Among 14 crystals that contain indium, one with a formation energy of -0.462 eV/atom within 0.070 eV/atom is sought. LDA calculations in SIESTA, one candidate at a time. Each candidate with its mean atomic mass, known beforehand:

```
candidate      structure  mean atomic mass (u)
LiInBiSb7Te14         Pm                123.73
CaInAs          P6_3/mmc                 76.61
Al2Ga2InP5          Imm2                 46.31
AlGaIn6N8             Cm                 56.11
In2NiSn          Heusler                101.76
Al3InSe4              Cm                 63.96
InAuSe2            P-4m2                117.43
In2Ni             I4/mcm                 96.11
In4CoAg6Au            Cm                113.53
GaIn4B3Sb8          P3m1                 95.97
InCuO2              R-3m                 52.59
V2In              I4/mmm                 72.23
InP2BrO4          P4/mmm                 40.08
InCuTe2            I-42d                108.39
```

Previous results for crystals that contain indium mostly pair a higher mean atomic mass with a higher formation energy, and candidates are chosen accordingly. V2In first. Its formation energy comes out as 0.015 eV/atom. The result is too high, which points to a lower mean atomic mass. The next candidate is therefore Al2Ga2InP5, with a mean atomic mass of 46.31 u, and it gives -0.427 eV/atom. This crystal is the one looked for, and the search ends here.